### Pressure and the minimum direct gap of SrCaTi2O6 (P4/mmm)

We seek the pressure at which SrCaTi2O6 (P4/mmm) has a minimum direct gap of 2.118 eV, within 0.005 eV. The answer comes from PBE calculations in Quantum ESPRESSO 7.5. Only the settings 0, 2.5, 5 and 7.5 GPa are available for runs.

The search begins at 2.5 GPa, with a result of 2.153 eV. This value is too high. With only one run, the direction is open. A second run at 5 GPa gives 2.186 eV.

By a linear estimate from the last two runs, the target lies near -0.2 GPa. The closest setting is 0 GPa. Its result is 2.118 eV. The result lies within the tolerance. No further runs are needed.